The task is to find the strain along [111] under uniaxial stress at which the maximum zone-centre phonon frequency without LO shift of YSn3 (Cu3Au type) reaches 157.53 cm⁻¹, within 0.80 cm⁻¹. We answer it with PBEsol calculations in the unnamed code. Here the available settings are -3.6, -2.4, -1.2 and 0 %, and results exist for no others.

A first calculation at 0 % yields 152.08 cm⁻¹. We started at one end of the available settings, and the value there is too low. Only the settings on the opposite side can help, so the next run uses −2.4 % and yields 162.46 cm⁻¹. The linear estimate from the last two runs is about −1.3 %, so the next run is at the nearest available setting, −1.2 %. It gives 157.27 cm⁻¹. That is close enough to the target, and the search is complete after three runs.